Which of 15 films that contain magnesium has an electron affinity of 3.42 eV, within 0.07 eV? The electron affinity is calculated for one candidate at a time, with PBE in GPAW.

The table lists the candidates with their band gap. The values come from earlier calculations.

| candidate | crystal structure | film | band gap (eV) |
|---|---|---|---|
| MgZnTe2(11-20) | P3m1 | 6.7 Å | 2.338 |
| Mg2ZnSnO4(001) | – | 9 Å, Sn at the surface | 1.854 |
| MgCd3Te2Se2(11-20) | P3m1 | 11.3 Å | 1.394 |
| Na4MgTe2Cl2(100) | I4/mmm | 5.9 Å | 2.035 |
| MgSnTeC(11-20) | – | 8 Å, Te at the surface | 0.208 |
| MgS(10-10) | P6_3mc | 3.5 Å | 1.148 |
| BaMg2Sb2(10-11) | P-3m1 | 7.4 Å | 0.939 |
| Mg2Cd3Te4Se(010) | Cm | 9.2 Å | 1.799 |
| Mg2TeSe(001) | – | 12 Å, Se at the surface | 1.075 |
| MgZn5O6(10-10) | P31m | 14.8 Å | 1.383 |
| MgCdSe2(10-10) | P6_3mc | 11.2 Å | 1.194 |
| Mg2ZnCdS4(11-20) | P3m1 | 4.0 Å | 3.017 |
| Mg5ZnO6(10-10) | P31m | 9.9 Å | 2.767 |
| La2MgTiO6(010) | P2_1/c | 11.3 Å | 2.948 |
| Mg2HF3(100) | – | 9 Å, H at the surface | 4.438 |

The search was guided by earlier results for films that contain magnesium. In these, the electron affinity is mostly smaller where the band gap is larger.

BaMg2Sb2(10-11) is calculated first. Its electron affinity comes out as 3.55 eV. This lies above the target. A larger band gap is needed. MgS(10-10) has 1.148 eV and gives 3.59 eV. The result for MgS(10-10) moved away from the target. This goes against the rule of thumb. The band gap is not all that counts. The search continues. With the result above the target, MgZn5O6(10-10) is selected next for its larger band gap of 1.383 eV. This yields 4.83 eV. The result for MgZn5O6(10-10) goes against the rule of thumb. It lies further from the target. Factors other than the band gap matter as well. The search goes on. Since the value is too high, we look for a larger band gap. Mg2ZnCdS4(11-20) has 3.017 eV. It gives 3.44 eV. At 3.44 eV, Mg2ZnCdS4(11-20) meets the target of 3.42 eV. This took four runs in all.